The search looks among 12 sheets that contain bismuth for one with an ionisation energy of 5.184 eV, within 0.030 eV. Each candidate is calculated in turn with PBEsol in the unnamed code.

Earlier calculations give the mean nearest-neighbour distance of each candidate. The table below lists them.

| candidate | mean nearest-neighbour distance (Å) |
|---|---|
| Ge3BiSb5Te12 | 2.9624 |
| BiSbTeSe2 | 2.8851 |
| Bi2Sb4Te9 | 3.0112 |
| Pb3BiSb5Te12 | 3.0639 |
| BiSbBr2O2 | 2.5237 |
| SnBi2Te4 | 3.0795 |
| Bi4Sb2Te9 | 3.0356 |
| Bi2Sb4Se9 | 2.8248 |
| PbBi2Te4 | 3.1115 |
| Sn3BiSb5Te12 | 3.0393 |
| BiSbTeSeS | 2.7855 |
| BiSbTe2S | 2.9273 |

In sheets that contain bismuth, the mean nearest-neighbour distance and the ionisation energy mostly move in opposite directions, as earlier results show. Those with a larger mean nearest-neighbour distance thus tend to have a lower ionisation energy. This guided the search. The search begins with Sn3BiSb5Te12, which gives 4.888 eV. The value is too low. The search moves to a smaller mean nearest-neighbour distance. BiSbTe2S, with 2.9273 Å, gives 5.157 eV. This is the crystal that was looked for. No further crystals were checked.